### Finding a target mean nearest-neighbour distance in crystals of three elements

Among 11 crystals of three elements, we look for a mean nearest-neighbour distance of 2.057 Å within 0.030 Å. Candidates are run one after another, with LDA in VASP 6.6.1.

The table lists the known mean atomic mass of every candidate.

| candidate | structure | mean atomic mass (u) |
|---|---|---|
| CdPbTe2 | P3m1 | 143.70 |
| Hf3Ga2Cu4 | P-62m | 103.23 |
| ZnPtSb2 | P-3m1 | 126.00 |
| Al2PN | P3m1 | 24.74 |
| FeCoNi | C2/m | 57.82 |
| NbCo6Mo | P4/mmm | 67.81 |
| Li2CN2 | I4/mmm | 10.78 |
| Al2BiSb | R3m | 96.18 |
| Sc5GaN6 | P-62m | 31.55 |
| TaAlOs2 | Heusler | 147.10 |
| BaTiO3 | cubic perovskite | 46.64 |

Earlier results for crystals of three elements show that a higher mean atomic mass mostly goes with a larger mean nearest-neighbour distance. This guides the choice.

We calculate ZnPtSb2 first and get 2.654 Å. This is too high, so we pick a crystal with a lower mean atomic mass: BaTiO3, at 46.64 u. It gives 2.133 Å. The linear estimate is a mean atomic mass of about 35.06 u. The closest remaining candidate is Sc5GaN6, at 31.55 u, which gives 2.055 Å. This is the crystal we wanted. We stop here.